# Reaching a target minimum direct gap in Se (P3_221) by varying the biaxial strain in the (0001) plane

Goal: a minimum direct gap of 0.80 eV for Se (P3_221), within 0.03 eV, by choosing the biaxial strain in the (0001) plane. Method: HSE06@PBE, run in GPAW. The atomic positions and cells had already been relaxed with PBE+D3(BJ). Only the settings -2, -1, 0, +1 and +2 % are open to us.

The first run, at 0 %, gives 1.09 eV.

We are above the target. To learn the direction, a second run is needed. At -1 % it gives 0.95 eV.

A straight line through the last two runs reaches the target at about -2.1 %. The nearest available setting is -2 %. It gives 0.82 eV.

The target was 0.80 eV. This result lies within the tolerance, so we stop after three runs.